The aim is the strain along [001] under uniaxial stress that brings the Fermi velocity of GaFe3 (Cu3Au type) to 4.16 ×10⁵ m/s, within 0.01 ×10⁵ m/s. Calculations with LAK in VASP answer this. The calculations use structures previously relaxed with PBE. The accessible settings are limited to -2.4, -1.6, -0.8 and 0 %.

Starting at 0 %, the result is 4.24 ×10⁵ m/s. With the first run at an end of the range and its value too high, the remaining candidates all lie on one side. −1.6 % comes next and yields 4.16 ×10⁵ m/s. The result matches the target of 4.16 ×10⁵ m/s within tolerance, and no further runs are needed.